Which of these 9 crystals of space group P3m1 that contain nitrogen has an elastic constant C13 of 98 GPa, within 2 GPa? We find out by calculating one candidate after another with SevenNet-0+D3(BJ) in SevenNet.

Known formation energies of the candidates, from earlier calculations:

| candidate | formation energy (eV/atom) |
|---|---|
| Y3ScAl4In4N12 | −0.922 |
| GaAlN2 | −1.083 |
| YSc3Al4In4N12 | −0.976 |
| GaInN2 | −0.247 |
| YScGaN3 | −1.334 |
| ScAlInN3 | −1.013 |
| YScInN3 | −1.269 |
| YScAlN3 | −1.654 |
| AlGa3In2N6 | −0.495 |

In earlier results for crystals of space group P3m1 that contain nitrogen, formation energy and elastic constant C13 mostly move in opposite directions: a higher formation energy, a lower elastic constant C13. That tells us where to look.

1. The first crystal calculated is YSc3Al4In4N12. Result: 107 GPa.
2. Above target. Next is Y3ScAl4In4N12, with a higher formation energy of −0.922 eV/atom. Result: 114 GPa.
3. That is further off, although the formation energy of Y3ScAl4In4N12 pointed the other way. So the formation energy is only a guide. The search continues. Since that is too high, we pick a crystal with a higher formation energy, namely AlGa3In2N6 at −0.495 eV/atom. It gives 105 GPa.
4. Too high. So next a crystal with a higher formation energy: GaInN2, whose formation energy is −0.247 eV/atom. It gives 97 GPa.

That fits, so the search stops with this crystal after four runs.